The question was which of 15 crystals of space group I4_1/amd has a formation energy of -2.199 eV/atom, within 0.100 eV/atom. I calculated the formation energy one candidate at a time with r2SCAN in VASP 6.6.1. For each candidate, the mean nearest-neighbour distance is known from previous calculations:

```json
[
  {"candidate": "IrO2", "mean nearest-neighbour distance (Å)": 1.9875},
  {"candidate": "YAsO4", "mean nearest-neighbour distance (Å)": 1.7960},
  {"candidate": "ZnCuO2", "mean nearest-neighbour distance (Å)": 2.0507},
  {"candidate": "HfSiS4", "mean nearest-neighbour distance (Å)": 2.2008},
  {"candidate": "MgCuO2", "mean nearest-neighbour distance (Å)": 2.0135},
  {"candidate": "CrB", "mean nearest-neighbour distance (Å)": 1.9591},
  {"candidate": "BaWO4", "mean nearest-neighbour distance (Å)": 1.9408},
  {"candidate": "SiGe2", "mean nearest-neighbour distance (Å)": 2.4082},
  {"candidate": "TaBiO4", "mean nearest-neighbour distance (Å)": 1.9398},
  {"candidate": "BiVO4", "mean nearest-neighbour distance (Å)": 1.8295},
  {"candidate": "ZrHfO4", "mean nearest-neighbour distance (Å)": 2.1867},
  {"candidate": "ThSi2", "mean nearest-neighbour distance (Å)": 2.6461},
  {"candidate": "ThGe2", "mean nearest-neighbour distance (Å)": 2.7330},
  {"candidate": "LuVSe4", "mean nearest-neighbour distance (Å)": 2.3581},
  {"candidate": "SrGa2", "mean nearest-neighbour distance (Å)": 2.8243}
]
```

The guide here was a trend from earlier results for crystals of space group I4_1/amd, in which a larger mean nearest-neighbour distance mostly comes with a higher formation energy. The first candidate was IrO2, and its formation energy came out as -0.629 eV/atom. That is too high, so the next candidate needed a smaller mean nearest-neighbour distance: YAsO4, with 1.7960 Å. It gave -2.663 eV/atom. A straight line through the last two results puts the target at a mean nearest-neighbour distance of about 1.8397 Å. Of the candidates left, BiVO4 comes nearest (1.8295 Å), and it gave -2.148 eV/atom. That puts it within the tolerance, so I stopped the search with this crystal.